To find where the transverse strain of Ba2ZrTiO6 (P4/mmm) comes to 0.39 %, within 0.04 %, we vary the strain along [001] under uniaxial stress and calculate each setting with PBE in Quantum ESPRESSO. We can compute the crystal only at -1.6, -0.8, +0.8 and +1.6 %.

Starting at +0.8 %, we get −0.19 %.

The current value is too low. It is known that a crystal that is stretched in one direction usually shrinks across it, so the search shifts to −1.6 % and finds 0.39 %.

The value falls inside the tolerance around the target, which ends the search after two runs.